The volume per atom of NbC (rock salt) should come to 11.02 Å³, within 0.02 Å³. The share of C replaced by N that achieves this is sought with PBE in SIESTA 5.4.2. The available settings are 0, 25, 50, 75 and 100 %, and nothing in between can be run.

The first run, at 100 %, gives 10.90 Å³. Run one took an extreme setting and fell short. Settings on one side are all that is left. Trying 50 % gives 11.13 Å³. The last two results, joined by a straight line, point to about 74 %. At 75 %, the closest setting, the value is 11.02 Å³. This lies within the tolerance. Done in three runs.

For reference, the runs in the order they were carried out:

```
share replaced (%)  volume per atom (Å³)
100                                10.90
50                                 11.13
75                                 11.02
```